This entry searches 9 sheets that contain zirconium for one whose band gap is 0.70 eV to within 0.06 eV. Candidates are calculated one after another with r2SCAN+D3(BJ), using the unnamed code.

The table below lists the mean nearest-neighbour distance for each candidate, taken from earlier calculations.

```
candidate            form  mean nearest-neighbour distance (Å)
ZrTaSn2Se8   single layer                                2.646
Zr3Hf2S10        2 layers                                2.551
ZrHfS4           3 layers                                2.545
ZrHf2Nb2S10  single layer                                2.506
Zr2Hf3SeS9       2 layers                                2.553
Zr2Te3Se     single layer                                2.818
Zr3TiSe8     single layer                                2.560
ZrHfV2Se8    single layer                                2.565
ZrSnTe4      single layer                                2.915
```

Within sheets that contain zirconium, previous results suggest that a larger mean nearest-neighbour distance usually comes with a smaller band gap, so the mean nearest-neighbour distance serves as a guide. The calculation for Zr2Hf3SeS9, the first candidate, yields a band gap of 1.30 eV. Since the result lies above the target, the next candidate should have a larger mean nearest-neighbour distance. The crystal ZrTaSn2Se8, with 2.646 Å, gives 0.00 eV. By a linear estimate from the last two results, the target corresponds to a mean nearest-neighbour distance near 2.596 Å. The closest remaining candidate is ZrHfV2Se8 (2.565 Å), which yields 0.00 eV. That is too low, so a crystal with a smaller mean nearest-neighbour distance is chosen next: Zr3TiSe8, whose mean nearest-neighbour distance is 2.560 Å. It gives 0.61 eV. After four runs, the closest result remains that of Zr3TiSe8, at 0.61 eV. The search rule and the values obtained so far indicate that the wanted crystal has a mean nearest-neighbour distance between 2.553 Å and 2.560 Å, and as no untried candidate lies in that range, the search ends without a match.